**Finding the pressure that gives NiAs (NiAs type) a target mean nearest-neighbour distance**

For NiAs (NiAs type), the pressure giving a mean nearest-neighbour distance of 2.413 Å within 0.002 Å is sought through PET-OMAD-S calculations in UPET 0.3.1. The accessible settings are limited to 0, 2, 4 and 8 GPa.

A first calculation at 0 GPa returns 2.424 Å. At this stage the result is too high. It is known that pressure usually brings the atoms closer together. The search therefore moves to 4 GPa, which yields 2.402 Å. Following a straight line through the latest pair of runs points to roughly 2.0 GPa. The calculation at 2 GPa returns 2.413 Å. Agreement with the target of 2.413 Å is within the tolerance, which concludes the search after three runs.